The shear strain between [110] and [001] at which ZnTe (zinc blende) reaches a target minimum direct gap

Using r2SCAN in the unnamed plane-wave code, we look for the shear strain between [110] and [001] at which the minimum direct gap of ZnTe (zinc blende) comes to 1.746 eV, with a tolerance of 0.007 eV. Our runs are limited to the settings 0, +1.2, +2.4 and +3.6 %.

At 0 %, our first run yields 1.790 eV. I start at one end of the range, and the result is too high. This leaves settings on one side only. With +2.4 %, the value becomes 1.705 eV.

From a linear estimate based on the last two runs, we expect the target near +1.2 %. We run at +1.2 %, the closest available setting, and obtain 1.748 eV. This meets the target of 1.746 eV within the tolerance, and the search finishes after three runs.